## Dependence of the mean nearest-neighbour distance of Cu5W (P6_322) on pressure

The aim is the pressure giving Cu5W (P6_322) a mean nearest-neighbour distance of 2.5348 Å, within 0.0040 Å, found by EAM calculations in LAMMPS. Values exist only at 0, 3, 6, 9 and 12 GPa, with no intermediate settings.

The first run, at 0 GPa, gives 2.5818 Å.

The result is too high, and because pressure usually brings the atoms closer together, the correction points toward 3 GPa. The run there gives 2.5547 Å.

A straight line through the last two runs reaches the target at about 5.2 GPa, and the nearest available setting, 6 GPa, gives 2.5333 Å.

The target of 2.5348 Å is thus met within the tolerance.